The question here is at which isotropic strain the volume per atom of Pt (fcc) reaches 15.84 Å³, within 0.09 Å³. We answer it with calculations using PBE in the unnamed code. Keep in mind that runs exist for -3, -2.5, -2, -1.5, -1, -0.5, 0, +0.5, +1, +1.5, +2 and +3 % only.

Starting at 0 %, we obtain 15.67 Å³. We know that a stretched lattice has more volume per atom. With the value too low, the next run uses +2 % and gives 16.63 Å³. From a linear estimate based on the last two runs, the target should lie at about +0.35 %. Running at +0.5 %, the closest available setting, gives 15.90 Å³. That is close enough to the target of 15.84 Å³, and the search ends after three runs.